At what pressure does the elastic constant C12 of TaC (rock salt) come to 140.37 GPa, within 0.60 GPa? Calculations with LDA in VASP answer this. The available settings are limited to 0, 2.5, 5 and 7.5 GPa.

Our first try is at 0 GPa, which gives 136.34 GPa. The value from the first run, made at one end of the range of settings, is too low. The remaining candidates all lie on one side of it. Taking 2.5 GPa next, we get 140.15 GPa. This lies within the tolerance around the target of 140.37 GPa, and the search stops after two runs.